For a set of 16 crystals that contain indium, the task is to find one with an effective hole mass of 0.436 mₑ, within 0.040 mₑ. Candidates are calculated one by one with PBEsol in GPAW. The table below lists the minimum direct gap of every candidate, taken from earlier calculations.

| candidate | minimum direct gap (eV) |
|---|---|
| LaScInBiO6 (Pm) | 2.05 |
| RbInSe2 (R-3m) | 1.27 |
| ScInN2 (Pm) | 1.56 |
| Al2InAs3 (I-4m2) | 0.99 |
| Ca2YInSe5 (Cmc2_1) | 1.33 |
| In2HgTe4 (I-4) | 0.51 |
| Na2InH4IO4 (P4/nmm) | 3.14 |
| AlIn3AsP3 (Aem2) | 0.85 |
| Al3Ga2InSb6 (Pm) | 0.58 |
| AlInHgTe4 (I-4) | 0.99 |
| Al2InAs3 (Imm2) | 1.04 |
| AlInAs2 (P3m1) | 0.55 |
| KInBrCl (P4mm) | 2.71 |
| AlGa3In2P6 (Cm) | 1.18 |
| YScInN3 (Cm) | 1.28 |
| NaInTeS (I2_12_12_1) | 1.55 |

Among crystals that contain indium, a larger minimum direct gap has mostly come with a larger effective hole mass in earlier results. The search used this to decide which candidate to try. We start with In2HgTe4, which gives an effective hole mass of 0.120 mₑ. Since the value is too low, the next candidate is Al2InAs3 (I-4m2), with a larger minimum direct gap of 0.99 eV. Its result is 0.160 mₑ. Because this is too low, we move to a larger minimum direct gap and calculate Ca2YInSe5, whose minimum direct gap is 1.33 eV. This gives 0.721 mₑ. The last two results give a linear estimate of about 1.16 eV for the minimum direct gap. Among the candidates left, AlGa3In2P6 is closest with 1.18 eV, and its result is 0.266 mₑ. Too low, so a crystal with a larger minimum direct gap is tried: YScInN3, at 1.28 eV, which gives 0.452 mₑ. This crystal is therefore the one the search was looking for.